## Matching a set value of density in a screen of crystals of space group P-6m2 that contain gallium

The question addressed was which of 12 crystals of space group P-6m2 that contain gallium attains a density of 2.125 g/cm³, within 0.200 g/cm³. The density was calculated successively for single candidates, using PET-MAD-S 1.6 with UPET.

The mean atomic mass was available for every candidate in advance and is tabulated below.

| candidate | mean atomic mass (u) |
|---|---|
| HfGaP2F | 66 |
| BaAlGa | 78 |
| GaInBi2O6 | 70 |
| Ga2CuSiN4 | 36 |
| Y2GaInS6 | 55 |
| AlGaIn2S6 | 52 |
| Mg14AlGa | 27 |
| Sc5GaN6 | 32 |
| HfGaN2F | 59 |
| Ga5Cd | 77 |
| Ga3InC3 | 51 |
| HfGaAs2F | 83 |

Earlier results for crystals of space group P-6m2 that contain gallium show that those with a higher mean atomic mass mostly have a higher density. This is used to guide the choice of candidates.

For HfGaP2F, calculated first, the result was 5.827 g/cm³.

The value exceeds the target. Accordingly, Sc5GaN6, whose mean atomic mass is lower at 32 u, was calculated next and yielded 4.040 g/cm³.

A result above the target was obtained, so Mg14AlGa was selected, having a lower mean atomic mass of 27 u. The calculation gave 2.098 g/cm³.

The target of 2.125 g/cm³ is thus met within the tolerance, and the search is concluded after three runs.